Calculations with EAM in LAMMPS 22 Jul 2025 are used to find at which strain along [001] under uniaxial stress the mean nearest-neighbour distance of Fe3CoNiPd (Amm2) comes to 2.5293 Å, within 0.0004 Å. Runs could be performed at -1.5, -0.75, 0, +0.75 and +1.5 % and at no other settings.

The first run, at 0 %, gives 2.5376 Å. Here the value was too high, and stretching a crystal usually moves its atoms apart. The next setting chosen on that basis was -1.5 %, giving 2.5293 Å. That result is within the tolerance, and no further runs were needed.